# Selection of a crystal with a target mean nearest-neighbour distance from crystals that contain molybdenum

Among 12 crystals that contain molybdenum, the one with a mean nearest-neighbour distance of 2.741 Å, within 0.020 Å, was sought. The mean nearest-neighbour distance was calculated for one candidate at a time with SOGGA11 in VASP. Each candidate's mean atomic mass, known beforehand, is shown below.

\begin{tabular}{lr}
\hline
candidate & mean atomic mass (u) \\
\hline
Ti3MoN4 (P-6m2) & 37 \\
Al2Mo3 (P4/mbm) & 68 \\
Ga2Mo3 (P4/mbm) & 85 \\
V3MoN4 (P-6m2) & 38 \\
W3MoN4 (P-6m2) & 88 \\
Al2RuMo5 (P-4m2) & 79 \\
Al2WMo5 (P-4m2) & 90 \\
TaMo7 (P4/mmm) & 107 \\
VAl2Mo5 (P-4m2) & 73 \\
VMo7 (P4/mmm) & 90 \\
Ta3MoN4 (P-6m2) & 87 \\
Mo3P2 (P4/mbm) & 70 \\
\hline
\end{tabular}

In the search, use was made of the tendency, seen in earlier results for crystals that contain molybdenum, of a higher mean atomic mass to go mostly with a larger mean nearest-neighbour distance.

For VMo7, the first candidate, the calculation gave 2.709 Å.

A crystal with a higher mean atomic mass was needed after this low value, and TaMo7, at 107 u, was calculated, giving 2.734 Å.

The result matches the target of 2.741 Å, and the search among the crystals was ended.